Finding a target maximum zone-centre phonon frequency without LO shift among crystals of space group Cm

The task is to find, among 11 crystals of space group Cm, a crystal whose maximum zone-centre phonon frequency without LO shift is 750 cm⁻¹ within 20 cm⁻¹. I run PET-OMat-S in UPET 0.3.1 for one candidate after another. From earlier calculations I already know the mean nearest-neighbour distance of every candidate:

```
candidate,mean nearest-neighbour distance (Å)
Ti3VSi8,2.488
Ge5SnTe4Se2,2.759
Sc2FeBiO6,1.959
CdCu4O5,1.981
Zr2Hf2NbN5,2.239
YAl2GaN4,1.953
Ta3SbN4O4,1.954
Al5Cu4Ag,2.493
GaB4P5,2.010
TaVH,1.850
TaVAl2O8,1.825
```

Earlier results for crystals of space group Cm show that those with a larger mean nearest-neighbour distance mostly have a lower maximum zone-centre phonon frequency without LO shift. I use this to choose the next candidate.

My first calculation is for Zr2Hf2NbN5, which gives 524 cm⁻¹. I need a higher value, so I go to a crystal with a smaller mean nearest-neighbour distance. For GaB4P5, with 2.010 Å, I get 745 cm⁻¹. This is the crystal I was looking for, so the search ends after two runs.